Selecting a crystal by minimum direct gap from crystals that contain gallium

Candidates come from a set of 9 crystals that contain gallium, and rev-vdW-DF2 calculations in CP2K 2026.2 give the minimum direct gap of each in turn until one reaches 0.442 eV, within 0.100 eV. Below, each candidate appears with its known mean atomic mass.

| candidate | structure | mean atomic mass (u) |
|---|---|---|
| ScAl4GaN6 | Cm | 25.55 |
| GaInP2 | P-4m2 | 61.62 |
| Ga3AlAs4 | I-42m | 66.98 |
| Ga2Se3 | Pnma | 75.27 |
| Al2GaN3 | I4/mmm | 27.62 |
| Ga2InN3 | Imm2 | 49.38 |
| Sr2TaGaO6 | Fm-3m | 52.19 |
| GaAuCl4 | C2/m | 68.08 |
| LiGaO2 | R-3m | 27.17 |

The search draws on earlier results for crystals that contain gallium, which show that a higher mean atomic mass mostly comes with a smaller minimum direct gap.

A calculation on Al2GaN3 opens the search and returns 3.153 eV.

Too high, so we turn to GaInP2, whose mean atomic mass of 61.62 u is higher. It gives 0.611 eV.

The last two results suggest, by a linear estimate, a mean atomic mass of about 63.88 u, so the next candidate is Ga3AlAs4 (66.98 u). Its result is 0.430 eV.

This meets the target of 0.442 eV, and the search stops after three runs.